### Finding the biaxial strain in the (0001) plane that gives SrZrAg2Sn2 (R3m) a chosen strain normal to the plane

Which biaxial strain in the (0001) plane gives SrZrAg2Sn2 (R3m) a strain normal to the plane of −1.8 %, within 0.2 %? To find out, we calculate the strain normal to the plane with PBEsol in ABINIT at several settings. The choice is restricted to -1.6, -0.8, +0.8 and +1.6 %, since these are the only settings at which a run can be made.

Starting at +0.8 %, we find −0.9 %. So far the value is too high. Physics gives a clear hint here: a crystal that is stretched in a plane usually gets thinner across it. Following that hint, we move to +1.6 % and obtain −1.7 %. That is close enough to the target of −1.8 %, so we stop.